# Selecting from crystals that contain tellurium by bulk modulus

We now ask which of 8 crystals that contain tellurium has a bulk modulus of 53 GPa, within 1 GPa, calculating the bulk modulus for one candidate at a time with PBEsol in SIESTA. Before starting, we list the formation energy of each candidate, which is known from earlier calculations.

| candidate | structure | formation energy (eV/atom) |
|---|---|---|
| Mg3Hg2Te5 | I-4m2 | -0.5428 |
| SnPb3Te4 | Pm-3m | -0.3742 |
| LiYTeSe | P3m1 | -1.5433 |
| Li3TlTe3 | Pm-3m | -0.4975 |
| HgTe | rock salt | -0.1453 |
| ZnPbTe2 | R-3m | -0.2200 |
| MgSnPbTe3 | P3m1 | -0.5056 |
| Li2AlPTe | P4/mmm | -0.5304 |

Within crystals that contain tellurium, earlier results show that a higher bulk modulus is mostly found together with a higher formation energy, and we let this guide the choice. Beginning with HgTe, we find a bulk modulus of 63 GPa. This is too high, so a crystal with a lower formation energy is chosen next: Mg3Hg2Te5, with a formation energy of -0.5428 eV/atom. It gives 37 GPa. A linear estimate from the last two results places the target near a formation energy of -0.2982 eV/atom. Among those left, SnPb3Te4 comes closest with -0.3742 eV/atom, and the calculation gives 49 GPa. If we draw a straight line through the last two results, the target falls at a formation energy of roughly -0.3180 eV/atom. The closest remaining candidate is ZnPbTe2, at -0.2200 eV/atom, which yields 53 GPa. The result lies close enough to the target of 53 GPa, and this crystal is therefore the one sought.